Which biaxial strain in the (001) plane gives InAuPdPt (Pmm2) an in-plane stress of −2.076 GPa, to a tolerance of 0.200 GPa? Runs with PBE in VASP 6.6.1 settle the question. Results can be obtained at -1, -0.5, +0.5 and +1 % and at no other setting.

At +1 %, the starting point, the result is 1.958 GPa. The search has so far produced a value that is too high. Because more stretching needs more tensile stress, it proceeds to +0.5 %, where the result is 0.990 GPa. A straight line through the last two runs reaches the target at about −1.08 %. The nearest available setting, −1 %, gives −1.970 GPa. This falls within the tolerance of the target, so the search ends.